# Locating a crystal of specified surface energy among films that contain titanium

Candidates are drawn from 14 films that contain titanium, and for each in turn the surface energy is calculated with PBEsol in Quantum ESPRESSO. The aim is a value of 1.21 J/m², within 0.07 J/m². The following table gives, for each candidate, the mean nearest-neighbour distance as found in earlier calculations.

```json
[
  {"candidate": "TiVO4(100)", "crystal structure": "Pmn2_1", "film": "3.7 Å", "mean nearest-neighbour distance (Å)": 1.77},
  {"candidate": "Ti2NbAl3(10-10)", "crystal structure": "P-3m1", "film": "7.8 Å", "mean nearest-neighbour distance (Å)": 2.65},
  {"candidate": "ZrTi(10-10)", "crystal structure": "P-3m1", "film": "7.9 Å", "mean nearest-neighbour distance (Å)": 2.86},
  {"candidate": "Zr2Ti2NbN5(010)", "crystal structure": "Immm", "film": "8.8 Å", "mean nearest-neighbour distance (Å)": 2.13},
  {"candidate": "Ti5VN6(100)", "crystal structure": "C2/m", "film": "6.3 Å", "mean nearest-neighbour distance (Å)": 2.03},
  {"candidate": "HfTiN(010)", "crystal structure": "Cmmm", "film": "15.0 Å", "mean nearest-neighbour distance (Å)": 2.12},
  {"candidate": "ZrTiO4(001)", "crystal structure": "I4_1/a", "film": "5.2 Å", "mean nearest-neighbour distance (Å)": 1.88},
  {"candidate": "Ti2CN(110)", "crystal structure": "P4/mmm", "film": "6.4 Å", "mean nearest-neighbour distance (Å)": 2.08},
  {"candidate": "ZrTiN2(010)", "crystal structure": "Pmmn", "film": "8.8 Å", "mean nearest-neighbour distance (Å)": 2.11},
  {"candidate": "TiCo3(111)", "crystal structure": "Cu3Au type", "film": "6.1 Å", "mean nearest-neighbour distance (Å)": 2.48},
  {"candidate": "ZrTiNbN3(010)", "crystal structure": "Imm2", "film": "8.8 Å", "mean nearest-neighbour distance (Å)": 2.12},
  {"candidate": "HfTiO4(001)", "crystal structure": "P2/c", "film": "7.6 Å", "mean nearest-neighbour distance (Å)": 1.94},
  {"candidate": "Ti4CN3(010)", "crystal structure": "C2/m", "film": "4.5 Å", "mean nearest-neighbour distance (Å)": 2.05},
  {"candidate": "Ti4CN(100)", "crystal structure": "I-4m2", "film": "4.2 Å", "mean nearest-neighbour distance (Å)": 2.06}
]
```

In earlier results for films that contain titanium, those with a larger mean nearest-neighbour distance have mostly shown a higher surface energy. The search makes use of this. The search begins with Ti4CN(100), which gives 2.06 J/m². With the result above the target, TiVO4(100) follows, having a mean nearest-neighbour distance of 1.77 Å, which is smaller. Its result is 0.38 J/m². The result falls short of the target. The next candidate is therefore Ti4CN3(010), whose mean nearest-neighbour distance is larger at 2.05 Å, and it yields 3.38 J/m². Drawing a straight line through the two latest results gives a mean nearest-neighbour distance of roughly 1.85 Å. ZrTiO4(001), with 1.88 Å, is nearest among those remaining and returns 1.01 J/m². From the last two results, a linear estimate suggests a mean nearest-neighbour distance of about 1.89 Å. The remaining candidate nearest to this is HfTiO4(001) (1.94 Å), giving 1.19 J/m². With the target of 1.21 J/m² met within the tolerance, the search ends here, after five runs, with this crystal.